Which of 12 films with (001) faces has a net spin moment per atom of 0.290 μB, within 0.060 μB? I calculated the net spin moment per atom for one candidate at a time, using r2SCAN in the unnamed plane-wave code. Previous calculations provide the mean nearest-neighbour distance for all candidates, as follows:

```json
[
  {"candidate": "Mg4VO5(001)", "crystal structure": "I4/m", "film": "8.5 Å", "mean nearest-neighbour distance (Å)": 2.0887},
  {"candidate": "FeNi(001)", "crystal structure": "Pmma", "film": "8.6 Å", "mean nearest-neighbour distance (Å)": 2.4313},
  {"candidate": "Co3Ni2Pt(001)", "crystal structure": "I4_1/amd", "film": "10.5 Å", "mean nearest-neighbour distance (Å)": 2.4860},
  {"candidate": "AlFe4Si2(001)", "crystal structure": "–", "film": "10 Å, Si at the surface", "mean nearest-neighbour distance (Å)": 2.4328},
  {"candidate": "Y4CrNi3(001)", "crystal structure": "–", "film": "11 Å, Cr at the surface", "mean nearest-neighbour distance (Å)": 2.6916},
  {"candidate": "CuWO4(001)", "crystal structure": "P2/c", "film": "10.0 Å", "mean nearest-neighbour distance (Å)": 1.8296},
  {"candidate": "NbNiO4(001)", "crystal structure": "P2/c", "film": "9.9 Å", "mean nearest-neighbour distance (Å)": 1.8597},
  {"candidate": "Zn2CuAs2O8(001)", "crystal structure": "P-1", "film": "18.8 Å", "mean nearest-neighbour distance (Å)": 1.7455},
  {"candidate": "Sr2VO4(001)", "crystal structure": "I4/mmm", "film": "6.3 Å", "mean nearest-neighbour distance (Å)": 2.1328},
  {"candidate": "FeCo4Ni4(001)", "crystal structure": "I4/mmm", "film": "5.2 Å", "mean nearest-neighbour distance (Å)": 2.4402},
  {"candidate": "ZrTiCu(001)", "crystal structure": "–", "film": "11 Å, Ti at the surface", "mean nearest-neighbour distance (Å)": 2.7003},
  {"candidate": "LiCu2F5(001)", "crystal structure": "Cmcm", "film": "14.6 Å", "mean nearest-neighbour distance (Å)": 1.8738}
]
```

In earlier results for films with (001) faces, the net spin moment per atom was mostly larger where the mean nearest-neighbour distance was larger. I took this as the guide for the search.

1. Y4CrNi3(001) comes first. The calculation gives 0.544 μB.
2. Since the value is too high, the next choice is Co3Ni2Pt(001), whose mean nearest-neighbour distance is smaller at 2.4860 Å. The result is 1.302 μB.
3. Against the rule of thumb, Co3Ni2Pt(001) moved the value away from the target. The mean nearest-neighbour distance evidently does not decide alone. I continued from there. Since the value is too high, the next choice is LiCu2F5(001), whose mean nearest-neighbour distance is smaller at 1.8738 Å. The result is 0.250 μB.

So this crystal is the one that was wanted, and no further candidates need to be checked.